## Setting the biaxial strain in the (0001) plane so that SiC4 (R3m) has the required volume per atom

Task: determine the biaxial strain in the (0001) plane for which the volume per atom of SiC4 (R3m) equals 7.42 Å³ to within 0.02 Å³, using GFN1-xTB calculations in tblite 0.8.0. The available settings are -2, -1, 0, +1 and +2 %. Runs cannot be performed anywhere else.

The first run, at 0 %, gives 7.62 Å³. The current result is too high. Given that stretching a crystal usually gives it more volume, -1 % is the sensible next choice, and it yields 7.49 Å³. A linear estimate from the last two runs puts the target near -1.5 %. We take the closest setting, -2 %, and obtain 7.37 Å³. Between the neighbouring settings -2 % and -1 % the result passes 7.42 Å³, but neither comes within the tolerance. The best available is -2 %, giving 7.37 Å³. Drawing a straight line between the two results, the target would be reached at about -1.6 %.